This section looks for one among 14 films that contain selenium with an electron affinity of 3.628 eV, within 0.070 eV. Candidates are calculated one at a time with r2SCAN in VASP. The geometry of each crystal was relaxed beforehand, using PBE.

The following table collects known values. It lists the band gap of each candidate, as found in earlier calculations.

| candidate | crystal structure | film | band gap (eV) |
|---|---|---|---|
| Pb6SeS5(010) | C2/m | 19.2 Å | 0.510 |
| Sb4Te5Se(010) | C2/m | 8.5 Å | 1.020 |
| Zr3Se2O4(100) | – | 7 Å, Se at the surface | 0.473 |
| Sn2Sb2Se5(010) | Cm | 5.9 Å | 1.380 |
| BiSeI(010) | Pnma | 8.4 Å | 2.214 |
| Hg2TeSe(11-20) | P3m1 | 9.1 Å | 0.949 |
| Ti3Se2O4(001) | – | 7 Å, Se at the surface | 0.818 |
| NaCrSe2(11-20) | R-3m | 7.6 Å | 0.379 |
| HfPtSe2S2(110) | Imm2 | 15.8 Å | 0.400 |
| Cd2TeSe(11-20) | P3m1 | 9.1 Å | 1.844 |
| BaSeS(010) | Cc | 4.9 Å | 2.013 |
| BaAg2SnSe4(001) | I222 | 12.9 Å | 0.920 |
| In2Se3(100) | Imm2 | 10.4 Å | 1.451 |
| Sn3Te2Se(11-20) | P-3m1 | 4.5 Å | 1.193 |

Earlier work on films that contain selenium gives a rule. A larger band gap mostly means a smaller electron affinity. The search follows this rule. The first candidate is NaCrSe2(11-20). Its electron affinity comes out as 4.205 eV. This is too high. So the next candidate should have a larger band gap. It is BaAg2SnSe4(001), with a band gap of 0.920 eV. It gives 4.090 eV. The value is too high. So the search moves to a larger band gap. The next candidate is Sn2Sb2Se5(010) (1.380 eV), which gives 3.597 eV. The value is close enough to 3.628 eV. This crystal is therefore the answer.